The question is this. At which volume per atom does the pressure of Ni (Pm-3m) reach -11 GPa, within 2 GPa? Calculations with revPBE in VASP will answer it. The choice of setting is limited. A run can be made at 11.343, 12.375, 13.406 and 14.437 Å³ only.

We begin at 13.406 Å³. The result is -5 GPa.

The current value is too high. We recall that a smaller volume means a higher pressure. This points to 14.437 Å³ as the next setting, and the calculation gives -11 GPa.

This lies within the tolerance of the target, so the search ends.